Setting the strain normal to the plane of Ti3Sn (Cu3Au type) by adjusting the biaxial strain in the (001) plane

Problem: at which biaxial strain in the (001) plane does the strain normal to the plane of Ti3Sn (Cu3Au type) reach 1.9 %, within 0.3 %? I answer this with PET-OMat-S calculations in UPET. For the calculations, I am limited to -1.6, -0.8, +0.8 and +1.6 %.

At -1.6 % I obtain 3.1 %.

+0.8 % is the next setting I try, because the value is too high and a crystal that is stretched in a plane usually gets thinner across it. It yields -1.4 %.

From the last two points, a straight line gives roughly -0.96 %. The closest setting I can use is -0.8 %, and it gives 1.7 %.

The result lies within the tolerance, and I end the search.